We want to find the biaxial strain in the (001) plane at which NaLaTi2O6 (I-42m) has a minimum direct gap of 3.586 eV, give or take 0.008 eV. To get there we run HSE06 calculations in VASP 6.6.1. Before any of this, the structures had already been relaxed with PBEsol. The settings we can run are -2.4, -1.2, 0, +1.2 and +2.4 %, and those are the only ones available to us.

At 0 %, our first calculation comes out at 3.569 eV. Too low so far, and one run doesn't tell us the direction. We try -1.2 % next and get 3.609 eV. No setting hits the target here. The neighbours -1.2 % and 0 % bracket 3.586 eV, yet both miss by more than the tolerance. The nearest result comes from 0 %, at 3.569 eV, and a straight line between the two puts the crossing near -0.5 %.